We have 11 crystals that contain germanium and want one with an effective electron mass of 0.387 mₑ, give or take 0.010 mₑ. Each candidate gets its own PBE calculation in Quantum ESPRESSO. We take the structures as relaxed with PBEsol and do not relax them again. The following table collects the band gap of each candidate, as known from earlier calculations.

| candidate | structure | band gap (eV) |
|---|---|---|
| Si3Ge3N8 | C2 | 3.0 |
| Ba6SiGeO10 | I-42m | 3.3 |
| Si4GeSn | Imm2 | 0.3 |
| Y2SiGeO7 | Cm | 4.6 |
| ZrSi4GeN8 | Pm | 2.6 |
| Si3Ge5 | R3m | 0.5 |
| SiGeSn2O8 | P2/m | 1.5 |
| HfSi2GeO8 | Cmm2 | 2.7 |
| Ge3Pb5O8 | Imm2 | 0.8 |
| HfSiGe2O8 | Cmmm | 2.4 |
| Si2Ge | P-3m1 | 0.6 |

Earlier data on crystals that contain germanium suggest that the band gap and the effective electron mass rise together: a larger band gap mostly comes with a larger effective electron mass. The choice of candidates follows this.

We begin with SiGeSn2O8, which gives 0.235 mₑ.

Since the value lies below the target, we choose Si3Ge3N8 for its larger band gap, 3.0 eV. Its result is 0.371 mₑ.

The last two results, joined by a straight line, suggest a band gap of about 3.2 eV. Among those left, Ba6SiGeO10 (3.3 eV) fits best. Its result is 0.512 mₑ.

Here the trail runs out. To reach 0.387 mₑ, the crystal should have a band gap between 3.0 eV and 3.3 eV, judging by the results so far and the rule that steers the search. None of the remaining candidates lies in that range. The nearest result comes from Si3Ge3N8, which reaches 0.371 mₑ.